To find the pressure at which LaAlO3 (R-3c) has a lattice parameter a of 5.293 Å, within 0.003 Å, a series of PBEsol calculations was run in Quantum ESPRESSO. Only the settings 0, 2, 4 and 8 GPa were available for the runs.

We start at 0 GPa, where the calculation yields 5.359 Å. At this point the result is too high. It is known that pressure usually shortens the lattice parameters. This points the search toward 2 GPa, where the value is 5.341 Å.

A linear estimate from the last two results places the target near 7.3 GPa, so the next run is at 8 GPa, the closest available setting. It yields 5.291 Å. This is within the tolerance of the target, so the search ends here.